### Search among crystals of space group P3m1 that contain sulfur for a specified density

This section describes a search among 11 crystals of space group P3m1 that contain sulfur for a density of 6.3 g/cm³ (tolerance 0.2 g/cm³). Candidates were calculated sequentially with r2SCAN+D3(BJ) in VASP 6.6.1.

The following table gives the known mean atomic mass for every candidate.

| candidate | mean atomic mass (u) |
|---|---|
| TaNbSe2S2 | 82.65 |
| NbSnSe2S2 | 72.28 |
| Bi8Se3S | 161.73 |
| Ga3InSe3S | 74.12 |
| Au8TeSe4S3 | 132.21 |
| Sn5TeSe8S | 92.33 |
| Ga4Tl4Se7S | 105.08 |
| Ga2SeS | 62.62 |
| In4Se3S | 91.03 |
| Ga5In3Se6S2 | 76.94 |
| HfTiS4 | 59.10 |

Among crystals of space group P3m1 that contain sulfur, a higher mean atomic mass has in earlier results mostly gone with a higher density. The selection of candidates was guided accordingly. We began with Ga5In3Se6S2, obtaining a density of 5.0 g/cm³. Since the result is too low, a candidate with a higher mean atomic mass was selected, namely Ga4Tl4Se7S (105.08 u), which gives 6.4 g/cm³. This is the crystal sought, identified after two runs.